This search looks among 9 crystals of three elements for an isotopically pure lattice thermal conductivity at 300 K of 84.58 W/(m K), within 3.00 W/(m K), calculating one candidate at a time with PET-MAD-S 1.6+D3(BJ) in UPET.

From earlier calculations, the transverse speed of sound is known for every candidate:

```
candidate  structure  transverse speed of sound (km/s)
Mg3Te2S        I-4m2                               2.2
In4SbAs3       P-43m                               2.0
Ga3In2N5       I-4m2                               3.5
AlGa4N5          R3m                               4.5
MgZnSe2         P3m1                               2.2
Na8Se3S        Pm-3m                               2.6
Zn2Cd3Te5        R3m                               1.7
InAsS4           I-4                               1.9
GaAsS4           I-4                               2.3
```

Among crystals of three elements, a higher transverse speed of sound has mostly gone with a higher isotopically pure lattice thermal conductivity at 300 K in earlier results. The search uses this as a guide.

First, Zn2Cd3Te5 is calculated, giving 3.80 W/(m K).

Too low. Next comes Ga3In2N5, whose transverse speed of sound is higher at 3.5 km/s, and it gives 85.74 W/(m K).

The search is complete, since this crystal's result is within the tolerance.